**Which of the crystals that contain indium came closest to the wanted Young's modulus**

Which of 8 crystals that contain indium had a Young's modulus of 102.51 GPa, within 6.00 GPa? To find out, we calculated the Young's modulus of one candidate at a time, using PET-OMAD-S in UPET 0.3.1. For each candidate, the formation energy was available from earlier calculations, and we gathered these values into the table below.

| candidate | structure | formation energy (eV/atom) |
|---|---|---|
| In2BAsP2 | Imm2 | -0.0707 |
| Sc6InB2Sb | P4/mmm | -0.5794 |
| Y2ScInN4 | P4mm | -1.3758 |
| BaHfInSi2 | Cmmm | -0.3013 |
| AlIn2AsP2 | P3m1 | -0.2832 |
| YScIn2N4 | R-3m | -0.8920 |
| ScGaInN3 | Cm | -0.7517 |
| Al4InP5 | R3m | -0.4795 |

Among crystals that contain indium, a higher formation energy had mostly gone together with a lower Young's modulus in earlier results. This pattern helped us decide which candidate to try.

Our first calculation was for Sc6InB2Sb, which gave 155.65 GPa. Too high. We moved to a crystal with a higher formation energy and chose AlIn2AsP2, at -0.2832 eV/atom. Its result was 79.32 GPa. A straight line through the last two results gave about -0.3732 eV/atom for the formation energy we needed. The closest candidate still available was BaHfInSi2, at -0.3013 eV/atom, and it gave 57.67 GPa. With BaHfInSi2 the value went the wrong way, even though the rule of thumb said otherwise. The formation energy was clearly not the only factor. We kept searching. Since the value was too low, the next candidate needed a lower formation energy. We took Al4InP5 (-0.4795 eV/atom), which gave 99.88 GPa. Since this matched the target of 102.51 GPa closely enough, we had found the crystal we wanted.